We want the share of Te replaced by Se at which Te (Pm-3m) has a density of 6.731 g/cm³, to within 0.040 g/cm³. To find it we run PBEsol in GPAW 26.7.0 at several settings. Runs are possible only at 0, 25, 62.5, 75 and 100 %.

The first run, at 75 %, gives 6.352 g/cm³. Below target. To learn which way the value moves, we run at 62.5 % as well and obtain 6.454 g/cm³. Fitting a straight line to the last two runs gives an estimate of about 29 %. We take 25 %, as close as we can get, and obtain 6.707 g/cm³. That is within the tolerance, so the search ends here.

For reference, here are all the runs from this entry, in the order they were done.

```
share replaced (%)  density (g/cm³)
75                            6.352
62.5                          6.454
25                            6.707
```